## Screening films that contain niobium by their density of states near the Fermi level

Which of 9 films that contain niobium has a density of states near the Fermi level of 1.000 states/eV per atom, within 0.020 states/eV per atom? To find out, the density of states near the Fermi level is calculated for one candidate at a time with PBEsol in Quantum ESPRESSO.

From earlier calculations, we know the mean nearest-neighbour distance of each candidate. The values are collected in the table below.

\begin{tabular}{lrrr}
\hline
candidate & crystal structure & film & mean nearest-neighbour distance (Å) \\
\hline
NbMo2(100) & Fmmm & 4.8 Å & 2.516 \\
TaNbB2(010) & Amm2 & 4.9 Å & 2.062 \\
TiNbCu2(100) & P2/m & 14.4 Å & 2.614 \\
Nb2CoCuSn2(11-20) & P3m1 & 6.5 Å & 2.556 \\
TaNbN2(010) & Pmm2 & 13.2 Å & 2.164 \\
Nb2Al3Ga3(100) & – & 8 Å, Ga at the surface & 2.675 \\
NbW(010) & Cmme & 6.8 Å & 2.726 \\
NbVN2(11-20) & P3m1 & 4.6 Å & 1.881 \\
TaNbCN(11-20) & R3m & 6.3 Å & 2.086 \\
\hline
\end{tabular}

Among films that contain niobium, a larger mean nearest-neighbour distance has mostly gone together with a higher density of states near the Fermi level in earlier results, and the search uses this to decide which candidate to try.

Taking TaNbN2(010) first, we obtain 0.352 states/eV per atom.

Being below the target, the result points toward a larger mean nearest-neighbour distance, so we calculate NbW(010) (2.726 Å) and find 1.001 states/eV per atom.

With that, the search is over, since this crystal matches the target within the tolerance after two runs.